We determine the thickness of a film with (001) faces at which the minimum direct gap of HfO2 (I4_1/amd) reaches 3.963 eV within 0.010 eV, using PBE calculations in GPAW 26.7.0. Runs are available at 5.3, 7.9, 10.6 and 13.2 Å and at no intermediate values.

At 7.9 Å, the initial calculation yields 3.838 eV.

This is too low, and one run does not indicate the direction, so a second run at 5.3 Å follows. It gives 3.958 eV.

This meets the target: at 5.3 Å, the value is 3.958 eV, after two runs.